The aim was to find which of 10 films that contain germanium had an ionisation energy of 8.9 eV, within 0.1 eV. The ionisation energy was calculated for one candidate at a time with LAK in VASP. The crystal structures had been relaxed with r2SCAN beforehand. For each candidate the band gap was known from earlier calculations, as listed in the following table.

```
candidate,crystal structure,film,band gap (eV)
HfGeO4(010),Cmmm,13.3 Å,2.2
Ge2SnO6(001),C2/c,7.9 Å,1.7
GeO2(100),rutile,11.1 Å,3.1
GeTe(11-20),R3m,4.2 Å,0.6
BaGeO3(001),P2_12_12_1,6.4 Å,4.2
Si5Ge(100),Imm2,"3.9 Å, H-capped",2.6
Li2GeO3(100),Cmc2_1,4.8 Å,4.5
Si2Ge3Sn(010),Imm2,"12.1 Å, H-capped",1.1
GeSnTeSe(11-20),R3m,8.4 Å,1.0
CaGaGeH(11-20),P3m1,8.3 Å,0.8
```

The choice was guided by earlier results for films that contain germanium, in which a larger band gap mostly went with a higher ionisation energy. For HfGeO4(010), the first candidate, the ionisation energy came out as 7.7 eV. Too low, so the search moved to a larger band gap, choosing GeO2(100) at 3.1 eV. It gave 8.9 eV. This one fell within the tolerance and was taken as the result of the search for 8.9 eV.